Search among crystals that contain indium for a specified minimum direct gap

The question is which of 12 crystals that contain indium has a minimum direct gap of 0.39 eV, within 0.07 eV. Candidates were calculated one after another with PBEsol using the unnamed code. For each candidate, the shortest interatomic distance is known from previous calculations and is shown in the table below.

| candidate | structure | shortest distance (Å) |
|---|---|---|
| InP | zinc blende | 2.54 |
| TlInTe2 | I4/mcm | 2.83 |
| In2O3 | corundum | 2.13 |
| In2O3 | P-3m1 | 2.08 |
| CdIn2Se4 | P-42m | 2.61 |
| InP | wurtzite | 2.54 |
| MgInGaO4 | R3m | 1.93 |
| K2NaInF6 | Fm-3m | 2.07 |
| InHO2 | Pnnm | 1.22 |
| In2S3 | corundum | 2.56 |
| AlZnInO4 | R3m | 1.88 |
| InS | Pnnm | 2.52 |

For crystals that contain indium, earlier results indicate that the minimum direct gap is mostly smaller where the shortest interatomic distance is larger. This was taken into account when the candidates were chosen.

1. A value of 0.89 eV was obtained for the first candidate, CdIn2Se4.
2. A crystal with a larger shortest interatomic distance was needed after this high value, and TlInTe2, at 2.83 Å, was calculated, giving 0.39 eV.

This crystal is thus the one that was looked for, and no further candidates were calculated.